Which pressure gives Ba2TiSnO6 (P4/mmm) a lattice parameter a of 3.992 Å within 0.004 Å? Calculations with rigid-ion Morse in LAMMPS answer this. The accessible settings are limited to 0, 3, 6, 9 and 12 GPa.

Starting from 6 GPa gives 4.033 Å. The value so far is too high. Since pressure usually shortens the lattice parameters, the next run uses 12 GPa, which gives 3.992 Å. The tolerance is met, and the search concludes.